The task is to find, among 12 crystals of space group R3m, one whose longitudinal speed of sound is 3.246 km/s to within 0.100 km/s. Each candidate is calculated in turn with MACE-MPA-0 in MACE. We start from known values. The volume per atom of each candidate has been calculated before, and the table shows the results.

```
candidate    volume per atom (Å³)
LaYCO                        17.2
NaScPBr                      24.2
RbScPBr                      28.4
Li2Ag                        17.8
Si2Ge5Sn3                    25.9
Mg2Zn2TeSe3                  27.2
MnCrTe2                      31.9
TiSbO3                       13.9
KScPBr                       27.5
Mg2Cu3O5                     11.9
ZrWSiC                       14.2
Al2CuAg                      15.5
```

For crystals of space group R3m, earlier results suggest that the longitudinal speed of sound tends to be lower when the volume per atom is larger. We let this guide the search.

We start with Mg2Cu3O5. The calculation gives 5.784 km/s. We are above the target, so we move to MnCrTe2, with a larger volume per atom of 31.9 Å³. Its result is 3.271 km/s. The result fits the target of 3.246 km/s, so this is the crystal we wanted. In all, the search took two runs.